Consider YScN2 (P4/mmm). Calculations with PBE in Quantum ESPRESSO 7.5 are used to find the thickness of a film with (110) faces at which its electron affinity equals 3.156 eV, to within 0.004 eV. We are restricted to the settings 7.1, 11.8, 16.5 and 21.3 Å, and no other runs can be performed.

We begin at 11.8 Å and obtain 3.106 eV. The value is below the target. Since one run alone does not show the direction, we try 16.5 Å next and obtain 3.143 eV. The value moved the right way, though not far enough. A run further on, at 21.3 Å, gives 3.154 eV. Since this is close enough to the target of 3.156 eV, no further runs are needed.

For reference, every run from this exercise is collected in the following table in the order it was carried out.

| thickness (Å) | electron affinity (eV) |
|---|---|
| 11.8 | 3.106 |
| 16.5 | 3.143 |
| 21.3 | 3.154 |